Finding the pressure that gives TiTaNb2Ru4 (Amm2) a set lattice parameter b

Question: at which pressure does the lattice parameter b of TiTaNb2Ru4 (Amm2) reach 6.5314 Å, within 0.0030 Å? Answered with PBEsol calculations in VASP 6.6.1. Calculations can be done at 0, 2, 4 and 6 GPa only.

At 0 GPa the calculation gives 6.5586 Å. The value so far is too high. Since pressure usually shortens the lattice parameters, the next setting is 4 GPa, which gives 6.5245 Å. The target lies between the results at 0 GPa and 4 GPa, so the next run is at 2 GPa: 6.5414 Å. No available setting is within the tolerance. Between the neighbouring settings 2 GPa and 4 GPa the result passes 6.5314 Å, but neither value is near enough. 4 GPa is closer and gives 6.5245 Å. Drawing a straight line between the two results gives about 3.2 GPa as the crossing point.